Finding a crystal with a chosen change in volume per atom among point defects in crystals that contain selenium

Which of 11 point defects in crystals that contain selenium had a change in volume per atom of -0.98 %, within 0.20 %? To find out, we calculated the change in volume per atom of one candidate at a time, using rev-vdW-DF2 in VASP. The distance to the site's neighbours of each candidate was already known from earlier calculations. We listed these values in the table below.

```
candidate   crystal structure                                                             defect  mean distance to neighbours (Å)
ZrPtSe2S2                P3m1                                         As-doped, cell of 24 atoms                            2.689
TiPtTe2Se2              P-3m1                                         Bi-doped, cell of 24 atoms                            2.970
HfTeSe                  P-6m2                 12.5% Sb, −0.5% biaxial strain in the (0001) plane                            2.856
Cd2TeSe                P4/nmm                                                           12.5% Ga                            2.968
GeSn2Se6                P-3m1                                         Sb-doped, cell of 36 atoms                            2.761
NbMoTe2Se2              P-6m2                                         Fe-doped, cell of 24 atoms                            2.491
Pt4Se5S3                 P3m1                                         Sb-doped, cell of 36 atoms                            2.731
VSbSe4                  P-6m2  W-doped, +2% biaxial strain in the (0001) plane, cell of 24 atoms                            2.577
Mo2SeS3                P2_1/m                                                            8.33% P                            2.422
Pt3SeS5                  P3m1                                                           16.7% Fe                            2.333
HfTiSe2S2                P2/m                                         Sb-doped, cell of 24 atoms                            2.704
```

Our choice was guided by earlier results for point defects in crystals that contain selenium. In those, a larger distance to the site's neighbours had mostly come with a larger change in volume per atom.

1. As the first candidate we took Bi-doped TiPtTe2Se2. The result was 5.03 %.
2. The result was above the target. We therefore picked Mo2SeS3 with 8.33% P, with a smaller distance to the site's neighbours of 2.422 Å, and got -0.93 %.

This crystal met the target of -0.98 % within the tolerance, so we stopped.